# Finding the share of Sr replaced by Ba that gives SrZrO3 (Pnma) a chosen density

The task: find the share of Sr replaced by Ba at which SrZrO3 (Pnma) has a density of 5.787 g/cm³, to within 0.030 g/cm³. We compute with PBE in CP2K 2026.2. Only 0, 25, 50 and 75 % are available as settings for the runs.

At 25 %, the first calculation yields 5.439 g/cm³. The value is too low. A single run cannot show the direction, so a second run at 75 % follows and gives 5.801 g/cm³. The result meets the target 5.787 g/cm³ within the tolerance, and we stop here after two runs.